In this exercise, the biaxial strain in the (010) plane is varied until the volume per atom of TeSe5 (C2) lies within 0.02 Å³ of 25.58 Å³. The volume per atom is calculated with PET-OMAD-S in UPET. For this exercise, the available settings are limited to 0, +0.5, +1 and +1.5 %.

Starting at +0.5 %, the result is 25.44 Å³. So far the result is too low, and it is known that stretching a crystal usually gives it more volume. The search therefore continues with +1.5 % and obtains 25.71 Å³. Next, a linear estimate from the last two runs gives about +1.02 %, so the run is made at +1 %. It gives 25.58 Å³. The target of 25.58 Å³ is now met within the tolerance, and the search is complete.